The search covers 11 crystals of space group C2/m, with a target mean nearest-neighbour distance of 2.09 Å and a tolerance of 0.03 Å. Calculations are made with GFN1-xTB in tblite 0.8.0, one candidate at a time. Known values of the mean atomic mass for all candidates are as follows.

| candidate | mean atomic mass (u) |
|---|---|
| HfTi3C4 | 46.27 |
| SiGe | 50.36 |
| GeSiC2 | 31.18 |
| CoMo2S4 | 54.15 |
| ZrTi5N6 | 34.55 |
| Ti5MoN6 | 34.94 |
| WMoSe4 | 99.28 |
| Si7Sn | 39.41 |
| Ga4GeO8 | 36.89 |
| NbW6 | 170.85 |
| Ti6CN5 | 30.77 |

Among crystals of space group C2/m, a higher mean atomic mass has mostly been found together with a larger mean nearest-neighbour distance in earlier calculations, and the search is guided accordingly.

A mean nearest-neighbour distance of 2.38 Å is obtained for CoMo2S4, the first candidate. Since the value is too high, Ti6CN5 is calculated next for its lower mean atomic mass of 30.77 u. The result is 2.08 Å. This matches 2.09 Å within the tolerance, so the search is concluded with this crystal.